We search 14 crystals of space group Pmmm for a maximum atomic spin moment of 2.886 μB, within 0.100 μB. The calculations use PBEsol in the unnamed plane-wave code. One candidate is done at a time. Each candidate has a known mean nearest-neighbour distance from earlier work. The values are these:

```
candidate    mean nearest-neighbour distance (Å)
Sr2MnGaO5F                                  2.05
Co3Pt3Mo2                                   2.59
HfTiNbVO8                                   1.97
AlFeNiIr                                    2.56
MnFeNi3Pd3                                  2.54
FeCo2Pd                                     2.45
HfNbVWO8                                    1.99
TaMnB4                                      1.92
CoPd                                        2.47
MnInNiRh                                    2.65
Fe2Ni4PdIr                                  2.49
MnFeNi2                                     2.46
Cd2Co3Ni3N2                                 2.04
InFe3Co3Ir                                  2.47
```

Earlier results for crystals of space group Pmmm show a trend. Those with a larger mean nearest-neighbour distance mostly have a larger maximum atomic spin moment. This guides the choice.

1. MnFeNi2 is calculated first. It gives 2.737 μB.
2. Since the result is too low, the next candidate has a larger mean nearest-neighbour distance. This is Fe2Ni4PdIr, with 2.49 Å. Its result: 2.902 μB.

The result is within the tolerance. The search ends with this crystal.